A density of states near the Fermi level of 0.62 states/eV per atom, to within 0.03 states/eV per atom, is the aim of a search among 10 crystals that contain tantalum. Candidates are calculated one at a time with r2SCAN in GPAW 26.7.0. Earlier calculations give the following values of the mean nearest-neighbour distance for the candidates.

```json
[
  {"candidate": "ZrTaNb2N4", "structure": "P3m1", "mean nearest-neighbour distance (Å)": 2.2069},
  {"candidate": "TaNb2C3", "structure": "Immm", "mean nearest-neighbour distance (Å)": 2.2279},
  {"candidate": "ZrHfTaSi", "structure": "Pm", "mean nearest-neighbour distance (Å)": 2.6883},
  {"candidate": "TaCo2Ir", "structure": "P4/mmm", "mean nearest-neighbour distance (Å)": 2.6288},
  {"candidate": "TaGeSnC", "structure": "Pmm2", "mean nearest-neighbour distance (Å)": 2.2467},
  {"candidate": "HfTaB2", "structure": "P4/mmm", "mean nearest-neighbour distance (Å)": 2.3476},
  {"candidate": "TaNb3VN5", "structure": "Cm", "mean nearest-neighbour distance (Å)": 2.1642},
  {"candidate": "BaTaAsO2", "structure": "P4/mmm", "mean nearest-neighbour distance (Å)": 2.3674},
  {"candidate": "TaCu", "structure": "R-3m", "mean nearest-neighbour distance (Å)": 2.7835},
  {"candidate": "TaAl2", "structure": "fluorite", "mean nearest-neighbour distance (Å)": 2.7037}
]
```

Earlier results for crystals that contain tantalum indicate that a larger mean nearest-neighbour distance mostly comes with a higher density of states near the Fermi level, and the candidates are chosen with this in mind.

TaAl2 is calculated first and yields 0.95 states/eV per atom.

Since the target has been exceeded, HfTaB2 is chosen for its smaller mean nearest-neighbour distance of 2.3476 Å, and it gives 0.30 states/eV per atom.

As the value is too low, TaCo2Ir is calculated next, its mean nearest-neighbour distance being larger at 2.6288 Å. The result is 0.61 states/eV per atom.

The crystal sought is thus found after three runs.